Target: mean nearest-neighbour distance of 2.493 Å for PtSnSe2S2 (single layer), within 0.002 Å. Setting to vary: biaxial strain in its plane. Calculations with PET-MAD-S 1.6 in UPET 0.3.1. Settings are limited to -1.2, 0, +1.2 and +2.4 %. Other values cannot be run.

At 0 % the value is 2.480 Å. So far the value is too low. We know that stretching a crystal usually moves its atoms apart. That points to +2.4 %, which gives 2.498 Å. A line through the last two points hits the target near +1.7 %. Closest option is +1.2 %. Got 2.489 Å. No setting meets the target. The target of 2.493 Å lies between the results for +1.2 % and +2.4 %. Neither result is within the tolerance. The closest is +1.2 %, with 2.489 Å. A straight line between the two results reaches 2.493 Å at about +1.7 %.